A beginner's guide to choosing among point defects in crystals that contain tin by maximum gap near the Fermi level

The task is to pick, from 12 point defects in crystals that contain tin, the one whose maximum gap near the Fermi level is 2.21 eV within 0.07 eV. We work through the candidates one by one, using r2SCAN in the unnamed plane-wave code. Here is the distance to the site's neighbours for each candidate, as found in earlier calculations.

```
candidate	crystal structure	defect	mean distance to neighbours (Å)
GeSn4Te5	I4	In-doped, cell of 40 atoms	3.18
ZrPdSn	half-Heusler	Al-doped, cell of 24 atoms	2.69
ThPdSn	half-Heusler	La-doped, cell of 24 atoms	3.01
Ge3Sn	P3m1	Ga-doped, cell of 36 atoms	2.49
SiGeSnN4	P2_1/m	Ga-doped, cell of 28 atoms	1.92
Si3Sn	P-4m2	Ga-doped, +1.6% biaxial strain in the (001) plane, cell of 32 atoms	2.47
Al4SnO8	C2/m	12.5% Pb	2.27
IrSnSe	P2_1/c	In-doped, cell of 36 atoms	2.74
HfSn3S8	R-3m	P-doped, cell of 48 atoms	2.58
Ca2SnO4	Pbam	H-doped, cell of 56 atoms	2.01
SnS	Pnma	Zn-doped, cell of 32 atoms	2.27
Si5SnC6	P3m1	P-doped, cell of 48 atoms	2.18
```

Earlier results tell us something helpful about point defects in crystals that contain tin: those with a larger distance to the site's neighbours mostly have a smaller maximum gap near the Fermi level. We let this guide the search. Starting with Ga-doped Ge3Sn, we get a maximum gap near the Fermi level of 0.22 eV. Too low. The next candidate should have a smaller distance to the site's neighbours, so we take Ga-doped SiGeSnN4, at 1.92 Å, and get 2.18 eV. This lies within the tolerance, so the search ends with this crystal.